For Mn3Co2Ni (P4/mmm) I wanted the biaxial strain in the (001) plane at which the in-plane stress reaches 3.1 GPa, within 0.4 GPa. I searched for it with PBE calculations in the unnamed plane-wave code. The settings are limited to -1.6, -0.8, +0.8 and +1.6 %, so any run has to use one of them.

I began with a run at +1.6 % and got 4.3 GPa. At this point the result was too high. It is known that more stretching needs more tensile stress, and that told me which side to search on. The next setting was +0.8 %, with a result of 2.2 GPa. No setting met the tolerance. The target of 3.1 GPa lies between the results for +0.8 % and +1.6 %, which are neighbouring settings, but neither result is close enough. The closer of the two is +0.8 %, at 2.2 GPa. A straight line between the two results reaches the target at about +1.14 %.